### Biaxial strain in the (001) plane as a control on the strain normal to the plane of CrCo2Pd3O6 (C2/m)

We ask at which biaxial strain in the (001) plane the strain normal to the plane of CrCo2Pd3O6 (C2/m) reaches −0.682 %, within 0.060 %, and answer this with PET-OMat-S calculations in UPET 0.3.1. It should be kept in mind that the calculations were restricted to -1.5, -0.75, +0.75 and +1.5 %.

Starting at +0.75 %, the result is −0.327 %.

The current value is too high, and the physics offers a clear guide here: a crystal that is stretched in a plane usually gets thinner across it. Following this, the search turns to +1.5 %, where the value is −0.650 %. This meets the target of −0.682 % within the tolerance, which concludes the search after two runs.